The task is to determine the biaxial strain in the (001) plane that brings the minimum direct gap of LaScAl2O6 (Imm2) to 3.72 eV ± 0.01 eV, by calculations with vdW-DF in SIESTA 5.4.2. The structures used here are those obtained by relaxation with r2SCAN. Results can be obtained at -1.6, -0.8, 0, +0.8 and +1.6 %, but not at intermediate settings.

The first run, at -0.8 %, gives 3.66 eV.

Since the value is too low and one run cannot indicate the direction, -1.6 % is tried next and gives 3.62 eV.

The last step went the wrong way. The next run is therefore at 0 %, on the other side, and gives 3.69 eV.

A linear estimate from the last two results puts the target near +0.69 %. The closest setting available, +0.8 %, gives 3.72 eV.

The search ends here, after four runs. The result is within the tolerance.